## A search among bismuth-doped crystals for a target change in volume per atom

Which of 12 bismuth-doped crystals has a change in volume per atom of 2.80 %, within a tolerance of 0.20 %? To answer this, the change in volume per atom of individual candidates is calculated in turn with r2SCAN in the unnamed plane-wave code. Previous calculations have established the distance to the site's neighbours of each candidate. The table below presents these values.

```
candidate   crystal structure                      defect  mean distance to neighbours (Å)
SiGeSnN4                   Pm  Bi-doped, cell of 28 atoms                            2.136
Ga2Se3                 I4_1md  Bi-doped, cell of 40 atoms                            2.715
Sr2RuO4                I4/mmm  Bi-doped, cell of 35 atoms                            2.103
Ga2TeSe2               I4_1md  Bi-doped, cell of 30 atoms                            2.716
Sr3SnO                  Pm-3m  Bi-doped, cell of 35 atoms                            3.679
Mg4CdTe4Se               R-3m  Bi-doped, cell of 30 atoms                            3.041
Ca3SiO                   Imma  Bi-doped, cell of 40 atoms                            3.416
Mg2InAgS4               I-42m  Bi-doped, cell of 40 atoms                            2.775
ZrGeO4                 P4/nbm  Bi-doped, cell of 24 atoms                            2.094
NbC                 rock salt  Bi-doped, cell of 32 atoms                            2.348
Sn4TeSe2S5                 Cm  Bi-doped, cell of 24 atoms                            2.884
SrSiO3       cubic perovskite  Bi-doped, cell of 40 atoms                            2.326
```

Earlier results for bismuth-doped crystals show that those with a larger distance to the site's neighbours mostly have a smaller change in volume per atom. This tendency guides the choice of candidates here. As the first candidate, Bi-doped Mg4CdTe4Se is calculated, yielding a change in volume per atom of 0.48 %. Since the result falls short of the target, the next candidate is chosen with a smaller distance to the site's neighbours. This is Bi-doped Mg2InAgS4, with a distance to the site's neighbours of 2.775 Å, and its calculation yields 2.34 %. A linear estimate from the last two results puts the target near a distance to the site's neighbours of 2.709 Å. The closest remaining candidate is Bi-doped Ga2Se3 (2.715 Å), which yields 1.74 %. The result for Bi-doped Ga2Se3 moved away from the target, contrary to the rule of thumb, which shows that the distance to the site's neighbours is not the only factor. Since the result falls short of the target, the next candidate is chosen with a smaller distance to the site's neighbours. This is Bi-doped NbC, with a distance to the site's neighbours of 2.348 Å, and its calculation yields 2.90 %. The result matches the target of 2.80 % within the tolerance, so this crystal is identified as the one sought.